# The Fermi velocity of Ni2AgSn (Heusler) as a function of strain along [111] under uniaxial stress

We ask at which strain along [111] under uniaxial stress the Fermi velocity of Ni2AgSn (Heusler) reaches 6.289 ×10⁵ m/s, within 0.008 ×10⁵ m/s. LDA calculations in CP2K answer this. Calculations are available only at -3, -1.5, 0, +1.5 and +3 %.

The search begins at 0 %, with a result of 6.376 ×10⁵ m/s. This exceeds the target. A single run gives no direction. At +1.5 %, the result is 6.326 ×10⁵ m/s. A straight line through the last two points meets the target near +2.6 %. We take +3 %, the nearest setting, which gives 6.290 ×10⁵ m/s. The run at +3 % gives 6.290 ×10⁵ m/s and meets the target.

All runs described above are listed below in order.

| strain (%) | mean Fermi velocity (×10⁵ m/s) |
|---|---|
| 0 | 6.376 |
| 1.5 | 6.326 |
| 3 | 6.290 |